To find an elastic constant C33 of 127.67 GPa within 8.00 GPa among 8 crystals of space group I4mm that contain platinum, candidates are calculated one at a time with PET-OMAD-S in UPET 0.3.1.

Earlier calculations give the following values of volume per atom for the candidates.

```
candidate    volume per atom (Å³)
Pd2Pt2SiGe3                 15.28
PdPt3SiGe3                  15.34
LaGa3Pt                     19.52
Pt6BiSb                     17.00
BaGa3Pt                     21.36
PtMoSi                      14.10
Pt6GeSb                     15.81
MgGa3Pt                     17.53
```

Earlier results for crystals of space group I4mm that contain platinum show that those with a larger volume per atom mostly have a lower elastic constant C33, which guides the choice. Pt6GeSb comes first and gives 216.52 GPa. Being too high, the result calls for a larger volume per atom. LaGa3Pt, with 19.52 Å³, gives 148.08 GPa. A straight line through the last two points gives a volume per atom of about 20.63 Å³. We take BaGa3Pt, whose volume per atom of 21.36 Å³ is nearest among those left, and obtain 113.88 GPa. Based on the results so far and the search rule, the wanted crystal should have a volume per atom between 19.52 Å³ and 21.36 Å³, but none of the untried candidates falls in this range. The closest result was that of BaGa3Pt, 113.88 GPa.